### Finding the biaxial strain in the (0001) plane that gives BN (P6_3/mmc) a chosen band gap

The task is to find the biaxial strain in the (0001) plane at which BN (P6_3/mmc) has a band gap of 3.42 eV. A result within 0.01 eV counts. We use LDA in Elk. Keep in mind where the structures come from. They were relaxed earlier with rev-vdW-DF2. Keep in mind that we cannot pick any setting we like. Runs exist for -0.75, 0, +0.75 and +1.5 % and nothing else.

We begin with a run at +0.75 %. It returns 3.30 eV. The result lies below the target. One run gives no direction, so we test 0 %. That gives 3.36 eV. Fit a straight line to the last two points. The target falls at roughly -0.75 %. So we run at -0.75 %, the nearest setting. We get 3.42 eV. This is close enough to the target of 3.42 eV. We stop here.